Using PBE in VASP 6.6.1, we calculate the volume per atom of ScTaPb2O6 (Pmm2) at several settings of the strain along [001] under uniaxial stress, looking for the one that gives 14.04 Å³ within 0.01 Å³. Runs are available at -2, -1, 0, +1 and +2 % and at no other settings.

The first run, at 0 %, gives 14.19 Å³.

It helps to recall that stretching a crystal usually gives it more volume. With the value too high, this points us toward -1 %, which gives 14.12 Å³.

Drawing a straight line through the last two results, we expect the target near -2.1 %. We run at -2 %, the closest setting we can use, and get 14.05 Å³.

That is within the tolerance, and no further runs are needed.